### Volume per atom across crystals of space group I4/mmm: looking for a match

Using MACE-MPA-0 in MACE 0.3.16, I compute the volume per atom of one candidate after another among 13 crystals of space group I4/mmm until one is at 30.939 Å³ to within 0.800 Å³. The table below gives the mean atomic mass of each candidate, which I already had.

```
candidate      mean atomic mass (u)
Sn4PbTe4S                     122.5
BaCu2Se2                       84.5
BaMnSb2                       108.9
YCo2B2                         45.7
Sr2CuCl2O2                     48.8
YRh2Si2                        70.2
TaNbAl2Pb4O12                  67.4
Al2Ru                          51.7
CuPd3                          95.7
FeCo2Pt2                      112.8
Sc3Al2N5                       25.9
Ba3Ru2O7                       60.5
TaGa2Ag                       107.1
```

For crystals of space group I4/mmm, earlier results suggest that when the mean atomic mass is higher, the volume per atom is mostly larger as well. That guides my next pick.

Candidate 1 is TaGa2Ag. Result: 16.874 Å³. To bring the value up I chose Sn4PbTe4S, whose mean atomic mass of 122.5 u is higher. Its result is 31.674 Å³. Sn4PbTe4S meets the target with 31.674 Å³, after two runs.